### Reaching a target density for Rh (fcc) by adjusting the pressure

Our task concerns Rh (fcc). We look for the pressure at which its density is 12.90 g/cm³, within 0.02 g/cm³. The calculations use PBEsol and run in the unnamed code. Keep in mind that only a few settings are available. They are -2, -1, 0, 0.3, 0.7, 1.5, 3, 5, 7.5 and 10 GPa.

At 0 GPa, the first calculation yields 12.66 g/cm³.

The current value is too low. Here the physics helps, since pressure raises the density. The next setting is therefore 0.7 GPa. It gives 12.69 g/cm³.

Let us use a straight line through the last two results. It suggests about 5.60 GPa. The closest setting we can run is 5 GPa. The result there is 12.86 g/cm³.

The result got closer to the target. It still has not reached it. We go on to 7.5 GPa and get 12.96 g/cm³.

Between 5 GPa and 7.5 GPa there are no more settings to try. The target of 12.90 g/cm³ sits between their two results. Both results fall outside the tolerance. We report 5 GPa as the closest, with 12.86 g/cm³. A straight line through both results meets the target near 6.00 GPa.

Let us gather all the runs in one place. The table below shows them in the order they were made.

```
pressure (GPa)  density (g/cm³)
0                         12.66
0.7                       12.69
5                         12.86
7.5                       12.96
```